We search 15 crystals that contain aluminium for a maximum zone-centre phonon frequency without LO shift of 355.4 cm⁻¹, within 10.0 cm⁻¹. Each candidate is calculated in turn with PET-OMAD-S in UPET.

The following table lists the volume per atom of the candidates. All values come from earlier calculations.

```
candidate     structure  volume per atom (Å³)
AlGa2In2N5        I-4m2                  12.7
Al3Pt             P-6m2                  15.6
AlIn2SbAs2           Cm                  28.2
Al2GaSb2As        I-4m2                  26.7
AlGa2AsN4         P-4m2                  12.1
AlGa4As2P3           Cm                  21.2
SrAl2Bi2       P6_3/mmc                  31.5
KLaAl2As2            Pm                  30.5
Al3Ga2In2Sb7      I-4m2                  30.4
NaLiAl2Se4       P4/mmm                  18.9
Al4SbAs3             Cm                  24.3
ScAl2Ga3N6         P3m1                  11.5
AlGa2In2As5         R3m                  25.0
Zr4AlCdC2         P-6m2                  17.4
Sc2AlN3          Cmc2_1                  12.1
```

Earlier work on crystals that contain aluminium shows a trend. A larger volume per atom mostly comes with a lower maximum zone-centre phonon frequency without LO shift. The next candidate is chosen with this in mind.

For Zr4AlCdC2, the first candidate, the maximum zone-centre phonon frequency without LO shift is 576.2 cm⁻¹. This lies above the target. We therefore try Al2GaSb2As, whose volume per atom is larger, at 26.7 Å³. Its result is 341.1 cm⁻¹. From the last two results, a linear estimate gives a volume per atom of about 26.1 Å³. Among the remaining crystals, AlGa2In2As5 is nearest, at 25.0 Å³. The calculation gives 354.1 cm⁻¹. The crystal matches the target within the tolerance. The search ends.